At what pressure does the change in volume per atom of RbSrLaTeO6 (F-43m) come to -2.5 %, within 0.2 %? Calculations with PBE in VASP 6.6.1 provide the answer. I could run the calculations only at the following settings: 1.5, 3, 4.5 and 6 GPa.

My first calculation was made at 4.5 GPa and gave -3.6 %.

The result lay below the target, and with only one run the direction was unclear. A run at 3 GPa gave -2.5 %.

This is within the tolerance, so the search ended there after two runs.